We look for the biaxial strain in the plane normal to [111] that gives InAs (zinc blende) a pressure of 1.3 GPa, within 0.1 GPa, using PBEsol calculations in the unnamed code. You may choose from -2.5, -2.08, -1.67, -1.25, -0.83, -0.42, +0.42, +0.83, +1.25, +1.67, +2.08 and +2.5 %, and no other settings are possible.

The first run, at -2.08 %, gives 1.7 GPa. So far the result is too high, and it is known that stretching a crystal lowers the pressure in it. The search therefore continues with -0.42 % and obtains 0.3 GPa. Next, a linear estimate from the last two runs gives about -1.61 %, so the run is made at -1.67 %. It gives 1.3 GPa. This result lies within the tolerance, and the search ends here.